The search is for one of 10 crystals that contain sodium with an elastic constant C44 of 34.76 GPa, give or take 1.00 GPa. Each candidate is calculated in turn with PBEsol in VASP. Previous calculations provide a starting point: the volume per atom of each candidate, shown here.

| candidate | volume per atom (Å³) |
|---|---|
| NaC (I4_1/acd) | 17.62 |
| NaInSe2 (R-3m) | 23.80 |
| NaSbN2 (R-3m) | 12.57 |
| BaNa2IN (P4/mmm) | 25.95 |
| Cs2NaYBr6 (Fm-3m) | 35.37 |
| NaLi2As (Heusler) | 16.25 |
| NaTiAs (P4/nmm) | 20.62 |
| NaInCd2Se4 (I-42m) | 29.24 |
| Na2WSnO6 (R-3) | 11.78 |
| Rb2NaYCl6 (Fm-3m) | 29.48 |

The choice is guided by a pattern seen earlier in crystals that contain sodium. Those whose volume per atom is larger mostly have a lower elastic constant C44.

NaTiAs goes first, and its elastic constant C44 comes out at 19.86 GPa.

That is too low, so the next pick has a smaller volume per atom: Na2WSnO6, at 11.78 Å³. It gives 35.29 GPa.

This crystal fits the target of 34.76 GPa, and the search ends here.